At which biaxial strain in the (100) plane does Sc2Ge2O7 (C2/m) attain a volume per atom of 12.78 Å³, within 0.02 Å³? Rigid-ion Morse calculations in LAMMPS address this. Within this study, simulations are restricted to -1.5, -0.75, 0, +0.75 and +1.5 %.

A first calculation at 0 % returns 12.59 Å³. Physical reasoning sets the next step: stretching a crystal usually gives it more volume. As the value is too low, the search continues at +1.5 % and obtains 12.78 Å³. This value is within the tolerance, and the search stops here after two runs.